### Worked example: choosing among crystals that contain antimony by maximum zone-centre phonon frequency without LO shift

In this exercise we search among 13 crystals that contain antimony for one whose maximum zone-centre phonon frequency without LO shift is 256.0 cm⁻¹ within 30.0 cm⁻¹. Each candidate is calculated in turn with vdW-DF-C09 in SIESTA. Earlier calculations give the mean nearest-neighbour distance of each candidate, as listed in the table below.

```
candidate,structure,mean nearest-neighbour distance (Å)
BiSbTe3,R3m,3.092
AlBSbN,P-6m2,2.022
RuSb2,Pnnm,2.640
LiSbSeO,R3m,2.497
Li2SbPO6,R-3,1.797
CdSb2,Pna2_1,2.785
AlGa2SbAs2,P3m1,2.509
GaSbTe2Se,R3m,2.864
BaPd2Sb2,P4/mmm,2.891
InBSbP,R3m,2.213
GaSb,zinc blende,2.671
BiSb,R3m,3.030
B2SbN,P-6m2,1.945
```

Earlier results for crystals that contain antimony show that mean nearest-neighbour distance and maximum zone-centre phonon frequency without LO shift mostly move in opposite directions, so that a larger mean nearest-neighbour distance tends to go with a smaller value of maximum zone-centre phonon frequency without LO shift. We use this to guide the choice among the candidates. First we calculate AlGa2SbAs2 and obtain a maximum zone-centre phonon frequency without LO shift of 364.1 cm⁻¹. The value lies above the target, so the next candidate should have a larger mean nearest-neighbour distance. We take GaSb, with 2.671 Å, and obtain 225.7 cm⁻¹. A linear estimate from the last two points places the target at a mean nearest-neighbour distance of roughly 2.636 Å. We therefore take RuSb2 (2.640 Å), the nearest of those left, and obtain 247.2 cm⁻¹. We have therefore found the crystal we were looking for, after three runs in total.